**Finding the share of O replaced by N that gives CaSb2O6 (P-31m) the wanted distance to the site's neighbours**

The task is to find the share of O replaced by N that brings the distance to the site's neighbours of CaSb2O6 (P-31m) to 2.065 Å, within 0.002 Å, using MACE-MPA-0 in MACE. The runs available to us cover 0, 2.08, 4.17 and 16.67 %, and nothing in between.

First we try 2.08 %, which gives 2.023 Å. Lower than we want. A single run can't show the direction, so we take 0 % next and get 2.018 Å.

Drawing a straight line through these two points, the target falls at roughly 19.6 %. We go to 16.67 %, the closest setting we can use, and get 2.064 Å. Close enough to 2.065 Å, and the search ends after three runs.